## Searching films with (110) faces for a target ionisation energy

The goal is a crystal with an ionisation energy of 5.10 eV, within 0.04 eV. The candidates are 9 films with (110) faces. We compute them one after another with r2SCAN in VASP. Before computing these properties, we relaxed each structure with PBE. Known values of the band gap, from earlier calculations, are listed for each candidate in the table.

| candidate | crystal structure | film | band gap (eV) |
|---|---|---|---|
| AlP(110) | zinc blende | 9.7 Å | 1.364 |
| InAs(110) | zinc blende | 17.5 Å | 0.601 |
| Mg3Zn2O5(110) | I4/mmm | 6.4 Å | 2.619 |
| CdTe(110) | – | 12 Å, Te at the surface | 1.645 |
| PbTe(110) | rock salt | 4.6 Å | 1.402 |
| ScN(110) | rock salt | 16.0 Å | 0.422 |
| BN(110) | zinc blende | 16.7 Å | 3.122 |
| SiC(110) | zinc blende | 12.4 Å, H-capped | 2.194 |
| ScB2N3(110) | C2/m | 7.6 Å | 2.527 |

Among films with (110) faces, those with a larger band gap mostly have a higher ionisation energy, according to earlier results. The search uses this trend.

The first candidate is AlP(110). Its ionisation energy comes out as 5.99 eV.

Since the value is above the target, we try ScN(110), with a smaller band gap of 0.422 eV. This gives 3.45 eV.

The result is too low. We therefore pick a crystal with a larger band gap: InAs(110), at 0.601 eV. It gives 5.09 eV.

With this result inside the tolerance, the search identifies this crystal and stops.